Problem: at which share of N replaced by C does the formation energy of Nb4N5 (I4/m) reach -1.038 eV/atom, within 0.060 eV/atom? We answer this with calculations using PBEsol in VASP. Runs are possible only at the settings 0, 20, 60, 80 and 100 %.

Step 1: run at 80 %. The value is -0.316 eV/atom. This is too high. One run alone does not tell us which way to go, so we try 100 %. It gives -0.067 eV/atom. A straight line through the last two runs reaches the target at about 22 %. The nearest available setting is 20 %. It gives -1.026 eV/atom. The tolerance is met. The search took three runs.